Which of the crystals of space group P4/nmm that contain sulfur comes closest to the wanted density

The goal is a crystal with a density of 6.5 g/cm³, within 0.1 g/cm³, from among 13 crystals of space group P4/nmm that contain sulfur. Each candidate is computed separately using PBE+D3(BJ) in VASP. Known values of mean atomic mass for the candidates are listed below.

```
candidate,mean atomic mass (u)
ScBiS2O,66.8
WS3,70.0
LiLaSO,48.5
SnSO,55.6
FeS,44.0
BaBiS2F,85.9
Sb2S2O,64.7
ZrSiS,50.5
MoSO,48.0
Bi2S2O,99.6
LuBiS2O,92.8
Sb2S,91.9
YBiS2O,75.6
```

Earlier results for crystals of space group P4/nmm that contain sulfur show that those with a higher mean atomic mass mostly have a higher density. This guides the choice.

The search starts with LiLaSO, which gives 4.7 g/cm³.

This is too low, so a crystal with a higher mean atomic mass is next: BaBiS2F, with 85.9 u. It gives 5.9 g/cm³.

The result falls short of the target. The next candidate should have a higher mean atomic mass, and Bi2S2O, at 99.6 u, is chosen. It yields 7.7 g/cm³.

A straight line through the last two results puts the target at a mean atomic mass of about 90.5 u. Of the remaining candidates, Sb2S is nearest, with 91.9 u. It gives 6.5 g/cm³.

The target was 6.5 g/cm³. This crystal meets it within the tolerance, so the search stops here.